At which pressure does the lattice parameter a of Ta2HgMo (Heusler) come to 6.49 Å, within 0.01 Å? Calculations with PBEsol in the unnamed code answer the question. For this question, the data set offers runs at 0, 4, 8 and 12 GPa and nowhere else.

At 0 GPa, the first calculation yields 6.53 Å.

So far the result is too high. Because pressure usually shortens the lattice parameters, the next run uses 8 GPa and obtains 6.46 Å.

A linear estimate from the last two runs puts the target near 4.6 GPa. We run at 4 GPa, the closest setting available, and obtain 6.49 Å.

This value falls within the tolerance of the target, so the search ends here after three runs.